### Finding a wanted formation energy among crystals that contain palladium

Which of 9 crystals that contain palladium has a formation energy of −0.51 eV/atom, within 0.03 eV/atom? We calculate the formation energy one candidate at a time with PET-MAD-S 1.6+D3(BJ) in UPET.

From earlier calculations we already know the volume per atom of each candidate:

\begin{tabular}{lrr}
\hline
candidate & structure & volume per atom (Å³) \\
\hline
Ti2PdPtSiGe & P-4m2 & 16.8 \\
LiZrAlPd & F-43m & 15.6 \\
Na2PdC2 & P-3m1 & 17.3 \\
Rb4PdPtC4 & C2/m & 25.4 \\
PdPt3S8 & R-3m & 18.9 \\
Ti2PdPtSiGe & Pmm2 & 16.8 \\
LiTiAlPd & F-43m & 14.1 \\
LiHfAlPd & F-43m & 15.4 \\
PdPtTe4 & P2\_1/c & 24.5 \\
\hline
\end{tabular}

Among crystals that contain palladium, a larger volume per atom has mostly gone with a higher formation energy in earlier results, which helps us decide what to try.

Our first calculation is for Ti2PdPtSiGe (P-4m2), and it gives a formation energy of −0.82 eV/atom.

With the result below the target, the next choice is PdPt3S8, which has a larger volume per atom of 18.9 Å³. Its result is −0.49 eV/atom.

This crystal is the one we were looking for, and the search stops here.